To find a crystal among 12 crystals with the wurtzite structure with a transverse speed of sound of 3.2 km/s, within 0.1 km/s, the candidates were calculated one by one with MACE-MPA-0+D3(BJ), using MACE 0.3.16. The following table lists the known mean atomic mass of each candidate.

| candidate | mean atomic mass (u) |
|---|---|
| InAs | 94.87 |
| InP | 72.90 |
| AlSb | 74.37 |
| HgSe | 139.78 |
| MgSe | 51.64 |
| GaP | 50.35 |
| AgH | 54.44 |
| GaSb | 95.74 |
| AlN | 20.49 |
| ZnTe | 96.49 |
| InSb | 118.29 |
| InN | 64.41 |

Among crystals with the wurtzite structure, earlier results had shown that a higher mean atomic mass was mostly accompanied by a lower transverse speed of sound. I used this to choose the next candidate.

Starting with AlN, the transverse speed of sound was found to be 5.7 km/s.

The value exceeded the target, and InAs, whose mean atomic mass of 94.87 u was higher, was calculated next. It gave 2.0 km/s.

A straight line through the last two results gave about 70.75 u for the mean atomic mass at the target. The candidate left closest to this was InP, at 72.90 u, and it gave 2.4 km/s.

This was too low, so a crystal with a lower mean atomic mass was tried next: GaP, with a mean atomic mass of 50.35 u. It gave 3.1 km/s.

It was thus the crystal the search had aimed at, and no further candidates were examined.